Runs with r2SCAN+rVV10 in VASP are used to find the biaxial strain in the (0001) plane at which AlN (wurtzite) reaches an effective hole mass of 0.670 mₑ. A deviation of up to 0.004 mₑ is accepted. The settings available for runs are -2, -1, 0, +1 and +2 %, and no others.

We start at −1 %. The result is 0.694 mₑ.

The value is above the target. The direction is not yet known, so a second run follows at +1 %. It gives 0.671 mₑ.

That is within the tolerance. The search ends at +1 %, with 0.671 mₑ, after two runs.